**A band gap to order: choosing from crystals with the zinc-blende structure**

My aim was a crystal with a band gap of 4.9 eV, within 0.2 eV, chosen from 12 crystals with the zinc-blende structure. I calculated each candidate's band gap in turn with r2SCAN in GPAW. The atomic positions and cells had been relaxed with PBE before I ran these calculations.

Each candidate's mean atomic mass was available before the search:

```
candidate  mean atomic mass (u)
SiC                        20.0
AgTe                      117.7
GaN                        41.9
InN                        64.4
GeSn                       95.7
AgS                        70.0
InP                        72.9
NaI                        74.9
AlP                        29.0
BN                         12.4
GaSb                       95.7
BeS                        20.5
```

Earlier results for crystals with the zinc-blende structure show that those with a higher mean atomic mass mostly have a smaller band gap, and I used this to guide my choice.

I began with AgS and got 0.0 eV. Falling short of the target, I turned to a crystal with a lower mean atomic mass, BN at 12.4 u. It gives 5.0 eV. This crystal fits the target of 4.9 eV, and I stopped there after two runs.